Task: find the pressure at which the band gap of Be4I5Br3 (P1) reaches 4.65 eV, within 0.01 eV. Calculations use r2SCAN+D3(BJ) in VASP 6.6.1. The available settings are limited to 0, 0.5, 1 and 1.5 GPa, and no runs are possible in between.

Run 1 at 1 GPa: 4.58 eV. The value falls short of the target. To establish which way to go, a run at 1.5 GPa follows. It gives 4.46 eV. A straight line through the last two runs reaches the target at about 0.71 GPa. The nearest available setting, 0.5 GPa, gives 4.65 eV. This is within tolerance of the target, and the search ends.

The runs described above are listed below in the order in which they were carried out.

| pressure (GPa) | band gap (eV) |
|---|---|
| 1 | 4.58 |
| 1.5 | 4.46 |
| 0.5 | 4.65 |